The task was to determine at which share of Bi replaced by Sb GeSnBi4Te8 (Cm) has a lattice parameter b of 4.3425 Å to within 0.0040 Å. I answered it with PBE+D3(BJ) runs in VASP. Calculations can be carried out at 0, 25, 50, 75 and 100 % and at no other setting.

I started at 50 % and obtained 4.3212 Å. With the value too low and only one run done, I chose 75 % as a probe. It gave 4.3038 Å. A straight line through the last two runs reaches the target at about 19 %. The nearest available setting is 25 %, which gave 4.3425 Å. The result lies within the tolerance of the target, so no further runs are needed.